### A wanted isotopically pure lattice thermal conductivity at 300 K among crystals that contain magnesium: work so far

Among 11 crystals that contain magnesium, I am looking for one with an isotopically pure lattice thermal conductivity at 300 K of 4.78 W/(m K), within 0.70 W/(m K). I calculate the isotopically pure lattice thermal conductivity at 300 K one candidate at a time with r2SCAN in the unnamed plane-wave code.

For every candidate I already have the mean atomic mass, given in this table.

```
candidate            mean atomic mass (u)
Mg2ZnCd2Te5 (R3m)                      98
Mg2SbN3 (Cmc2_1)                       35
MgZnCd2Se4 (Amm2)                      79
MgSe (P4_2/mnm)                        52
MgZn3S4 (P3m1)                         44
MgZrN2 (R-3m)                          36
MgZnTe2 (Pmc2_1)                       86
MgS (P4_2/mnm)                         28
MgCdO2 (I-42d)                         42
Mg2Zn2CdSe5 (I-4m2)                    69
Mg2SnO4 (Imma)                         33
```

Among crystals that contain magnesium, earlier results show that a higher mean atomic mass mostly goes with a lower isotopically pure lattice thermal conductivity at 300 K. I let this guide which candidate to try.

The first candidate is Mg2SbN3, with an isotopically pure lattice thermal conductivity at 300 K of 41.24 W/(m K). Since the result is too high, I moved to Mg2ZnCd2Te5, whose mean atomic mass is higher at 98 u. The result is 4.90 W/(m K). This crystal is the one that matches the target of 4.78 W/(m K), so the search is complete.